**Which biaxial strain in the (001) plane gives LaYAl2O6 (I-42m) the wanted minimum direct gap**

The target is a minimum direct gap of 3.3 eV for LaYAl2O6 (I-42m), within 0.1 eV, and the setting to find is the biaxial strain in the (001) plane. The runs used PBE in VASP. Settings other than -3, -2, -1 and 0 % cannot be run.

Run one, at 0 %: 3.7 eV. With the first run at the limit of the range giving a value that was too high, every remaining setting lies on one side of it. Next in line was -2 %, which gave 3.5 eV. Still short of the target in the right direction. A run at -3 %, further on, gives 3.3 eV. That is within the tolerance of the target, so the search ends here.